# Tuning the electron affinity of WS2 (single layer) through the strain along the line at right angles to a shortest lattice vector under uniaxial stress

Our aim is to find the strain along the line at right angles to a shortest lattice vector under uniaxial stress at which WS2 (single layer) has an electron affinity of 3.98 eV, within 0.01 eV. To this end we carry out a series of PBE calculations in SIESTA. The calculations, however, can be carried out only at 0, +0.8, +1.6 and +3.2 %, so any answer has to come from among these settings.

At 0 %, the first calculation gives a value of 3.88 eV. The first run was made at one end of the range of settings, and its value came out too low. Only settings on one side of it are left to try, so we turn next to +1.6 %, which gives 3.99 eV.

Since this is within the tolerance of the target, the search ends at this point. If we interpolate between the runs, the value of exactly 3.98 eV corresponds to about +1.455 %.